The search concerned 10 crystals that contain niobium. A formation energy of −2.857 eV/atom, with a tolerance of 0.100 eV/atom, was to be found, and the candidates were calculated one at a time at the PBEsol level with GPAW.

For all candidates, the mean atomic mass was known beforehand. The values are given below.

\begin{tabular}{lr}
\hline
candidate & mean atomic mass (u) \\
\hline
K2NbVO6 (P4/mmm) & 31.8 \\
TiNb3Co8 (P-4m2) & 66.5 \\
Ta3Nb2VAsP5 (Cm) & 84.1 \\
ZrNb2MoN4 (P3m1) & 53.6 \\
Ta3NbSe6 (Pm) & 111.0 \\
Sr2ZrNbO6 (P4/mmm) & 45.5 \\
Ta2NbSi6 (C222) & 69.3 \\
ZrNb3 (P2/m) & 92.5 \\
TiNb2NiCu6 (P4mm) & 67.4 \\
TaNb3Al8 (Cm) & 56.3 \\
\hline
\end{tabular}

For crystals that contain niobium, it was found earlier that the formation energy is mostly higher where the mean atomic mass is higher. This trend is used in selecting candidates. The first candidate was ZrNb3, for which a formation energy of 0.062 eV/atom was obtained. A result above the target was obtained, so Sr2ZrNbO6 was selected, having a lower mean atomic mass of 45.5 u. The calculation gave −3.123 eV/atom. Drawing a straight line through the previous two results pointed to a mean atomic mass of about 49.4 u. Among those left, ZrNb2MoN4 (53.6 u) was closest. Its result was −1.118 eV/atom. The search was stopped after three runs. As follows from the results collected and the rule applied, the wanted crystal should have a mean atomic mass between 45.5 u and 53.6 u. No candidate in this interval remains to be tried. Of the values obtained, −3.123 eV/atom for Sr2ZrNbO6 came closest to −2.857 eV/atom.